Search among crystals of three elements for a set maximum zone-centre phonon frequency without LO shift

Among 8 crystals of three elements, we look for a maximum zone-centre phonon frequency without LO shift of 144 cm⁻¹ within 20 cm⁻¹, calculating one candidate after another with MACE-MPA-0 in MACE 0.3.16. For each candidate, the volume per atom is known from earlier calculations and is shown below.

| candidate | volume per atom (Å³) |
|---|---|
| HfWO5 (Pmn2_1) | 14.733 |
| YNbO4 (Pmc2_1) | 12.809 |
| Fe2PtPb (F-43m) | 16.322 |
| ScTiO3 (R3c) | 11.232 |
| Ta3RuC2 (P6_3/mmc) | 12.975 |
| LaSbTe3 (P2_1/m) | 33.784 |
| Nb6CoCu (Pm-3) | 16.518 |
| MoSnO4 (Cmmm) | 12.359 |

Earlier results for crystals of three elements show that those with a larger volume per atom mostly have a lower maximum zone-centre phonon frequency without LO shift. This guides the choice of candidates.

We begin with YNbO4, which gives 720 cm⁻¹. This is too high, so the next candidate has a larger volume per atom: LaSbTe3, with 33.784 Å³. It gives 153 cm⁻¹. That meets the target of 144 cm⁻¹ within the tolerance. The search ends here, after two runs.